This search looks for the share of Ca replaced by Sr that gives Ca3AsBr3 (Pm-3m) a density of 3.915 g/cm³, within 0.020 g/cm³. All runs use r2SCAN in VASP. The available settings are 0, 33.3, 66.7 and 100 %, and no others can be run.

Starting at 66.7 %, we get 3.765 g/cm³. That is too low, and from one run we cannot tell which way to go, so the second run is at 100 %. It gives 3.915 g/cm³. This falls inside the tolerance, so the search is finished.